# Searching crystals of space group Imma for a wanted formation energy

Suppose we want a crystal with a formation energy of -2.49 eV/atom, give or take 0.10 eV/atom, among 13 crystals of space group Imma. We calculate the formation energy of the candidates one by one with r2SCAN, using VASP.

We begin with what earlier calculations tell us: the mean nearest-neighbour distance of every candidate, shown in the table below.

```
candidate   mean nearest-neighbour distance (Å)
GeSnSe4                                  2.6067
Cd3SiO                                   2.4320
Sr2ZrHfP4                                2.7378
Ca3SiO                                   2.5088
ScAlO3                                   1.9140
Mg3ZnTeSe3                               2.7064
KPbP                                     3.1900
AlInCdO4                                 2.0040
TiSnSe4                                  2.6061
TiMoSe4                                  2.5528
AlInO3                                   1.9371
Cu4SiGe                                  2.4061
WSnTe4                                   2.7690
```

To choose among the candidates, we relied on a trend seen in earlier results for crystals of space group Imma: a larger mean nearest-neighbour distance mostly goes with a higher formation energy. We begin the search with Sr2ZrHfP4 and obtain a formation energy of -1.25 eV/atom. The result is above the target. Following the rule of thumb, we turn to a smaller mean nearest-neighbour distance and try Cu4SiGe (2.4061 Å), which gives 0.07 eV/atom. The result for Cu4SiGe does not fit the rule of thumb, since it lies further from the target than before. More than the mean nearest-neighbour distance must play a part, so we keep searching. We need to bring the value down, so the next crystal should have a smaller mean nearest-neighbour distance. We pick ScAlO3 (1.9140 Å) and get -3.54 eV/atom. Drawing a straight line through the last two results, we expect the target near a mean nearest-neighbour distance of 2.0571 Å. The closest remaining candidate is AlInCdO4 (2.0040 Å), which yields -2.19 eV/atom. The last two results define a straight line, which meets the target at a mean nearest-neighbour distance of about 1.9840 Å. Of the remaining candidates, AlInO3 with 1.9371 Å is nearest to this, and it gives -2.53 eV/atom. So this is the crystal that was sought, and the search ends at this point.